Locating a crystal with a given formation energy among crystals that contain titanium

A formation energy of -1.45 eV/atom is wanted, within 0.10 eV/atom. The candidates are 9 crystals that contain titanium. Each is calculated in turn, with rVV10 in the unnamed plane-wave code. The mean nearest-neighbour distance of each candidate is known from earlier calculations. The values are listed below.

| candidate | structure | mean nearest-neighbour distance (Å) |
|---|---|---|
| Sr2TiSnO6 | P4/mmm | 2.15 |
| Ti2CCl2 | P-3m1 | 2.31 |
| TiTaMo2Te8 | Pmm2 | 2.78 |
| TiFeTe4 | P2/m | 2.69 |
| TiWTe2S2 | P-6m2 | 2.64 |
| Ti2CrSe2S4 | P3m1 | 2.45 |
| Ti2WTe2Se2S2 | P3m1 | 2.60 |
| HfTi2GeO8 | Pmm2 | 1.91 |
| TiC | P3m1 | 1.92 |

Earlier results are available for crystals that contain titanium. They show that those with a larger mean nearest-neighbour distance mostly have a higher formation energy, and the candidates are chosen accordingly.

The first candidate is TiTaMo2Te8. Its formation energy comes out as -0.26 eV/atom. This is too high. So a crystal with a smaller mean nearest-neighbour distance is taken next: Ti2CCl2, with 2.31 Å. It gives -1.51 eV/atom. With this crystal, the search is complete after two runs.